# Searching crystals of space group R-3m that contain iridium for a target elastic constant C44

The runs below search 8 crystals of space group R-3m that contain iridium for one with an elastic constant C44 of 53 GPa, within 1 GPa. Candidates are taken in turn, and each is calculated with SevenNet-0 in SevenNet. For each candidate, the volume per atom is already available from earlier calculations and is collected in the table that follows.

| candidate | volume per atom (Å³) |
|---|---|
| CoIrRu2Si8 | 14.521 |
| Sr2Ir3O8 | 14.418 |
| Ca2Ir3O8 | 13.362 |
| Sc4Al2CuIr | 18.382 |
| Co2RhIr | 12.603 |
| Al4Ni2IrRu | 12.942 |
| Cu3Ir | 12.960 |
| Ni3Ir | 12.118 |

Earlier results for crystals of space group R-3m that contain iridium show that those with a larger volume per atom mostly have a lower elastic constant C44, and this guided the choice of candidates. The search starts with Sr2Ir3O8, whose elastic constant C44 comes out at 22 GPa. Since the value lies below the target, the search moves to a smaller volume per atom and takes Ni3Ir (12.118 Å³), which yields 59 GPa. A linear estimate from the last two results suggests a volume per atom of about 12.491 Å³. Among the crystals not yet calculated, Co2RhIr is the closest, at 12.603 Å³, and its result is 53 GPa. This crystal is the one that was looked for, and the search stopped here.